Calculations with PBEsol in VASP are used to find the biaxial strain in the (010) plane at which the mean nearest-neighbour distance of PdPt3Si4 (Pm) comes to 2.439 Å, within 0.001 Å. The available runs cover -2, -1, 0, +1 and +2 % and nothing in between.

A first run at 0 % returns 2.424 Å.

It is known that stretching a crystal usually moves its atoms apart. With the current value too low, the search moves to +2 % and obtains 2.439 Å.

The value meets the target of 2.439 Å within the tolerance. The search is complete after two runs.